Which pressure puts the maximum zone-centre phonon frequency without LO shift of CdPbSeS (R3m) where we want it

The question is at which pressure the maximum zone-centre phonon frequency without LO shift of CdPbSeS (R3m) reaches 208.08 cm⁻¹, within 0.90 cm⁻¹. I answered it with PBEsol calculations in VASP. Only the following settings are available for the runs: 0, 1, 2 and 4 GPa.

A first calculation at 0 GPa comes out at 203.14 cm⁻¹. Too low on the first try, and that try was already at one end of the range. So the remaining candidates all lie on one side, and the next run uses 2 GPa, giving 212.19 cm⁻¹. The linear estimate through the last two runs is about 1.1 GPa. Running the nearest setting, 1 GPa, gives 207.71 cm⁻¹. That is within the tolerance, so the search stops here.